The goal was to identify which of 12 bismuth-doped crystals has a substitution energy of 2.1 eV to within 0.2 eV. For this purpose, the substitution energy was calculated with PBEsol in the unnamed code, one candidate after another.

Values of the distance to the site's neighbours for all candidates are available from earlier calculations and are listed below.

| candidate | crystal structure | defect | mean distance to neighbours (Å) |
|---|---|---|---|
| CrNiSe2 | P-3m1 | Bi-doped, cell of 36 atoms | 2.69 |
| TaNb5N6 | Cm | Bi-doped, cell of 36 atoms | 2.40 |
| LuSc2F9 | Cmmm | Bi-doped, cell of 24 atoms | 2.23 |
| NiSi2 | fluorite | Bi-doped, cell of 24 atoms | 2.52 |
| InCuSe2 | I-42d | Bi-doped, cell of 32 atoms | 2.81 |
| Si2GeSn | P3m1 | Bi-doped, cell of 36 atoms | 2.77 |
| ZnCdHg2Te4 | I-4 | Bi-doped, cell of 32 atoms | 3.02 |
| CuAgHgSiSe4 | I-4 | Bi-doped, cell of 32 atoms | 2.85 |
| Mg6GaSb | Pmm2 | Bi-doped, cell of 32 atoms | 3.19 |
| Na3Sn | I4/mmm | Bi-doped, cell of 32 atoms | 3.39 |
| MgCu3Se2S2 | P3m1 | Bi-doped, cell of 32 atoms | 2.64 |
| Ag4TeSe5 | I4/m | Bi-doped, cell of 30 atoms | 2.92 |

Among bismuth-doped crystals, earlier results indicate that a larger distance to the site's neighbours is mostly accompanied by a lower substitution energy. This relation was used to select the next candidate.

The search started with Bi-doped LuSc2F9, whose substitution energy comes out as 6.6 eV.

The value exceeds the target, and we therefore selected Bi-doped CuAgHgSiSe4, whose distance to the site's neighbours of 2.85 Å is larger. Its calculation gives 0.7 eV.

A straight line through the last two results puts the target at a distance to the site's neighbours of about 2.70 Å. Of those left, Bi-doped CrNiSe2 comes nearest (2.69 Å), and it gives 1.6 eV.

Going by a linear estimate through the last two results, the target lies at a distance to the site's neighbours near 2.60 Å. Among the remaining crystals, Bi-doped MgCu3Se2S2 is closest with 2.64 Å, and it gives 2.2 eV.

This candidate is accordingly the crystal in question, which brought the search to an end.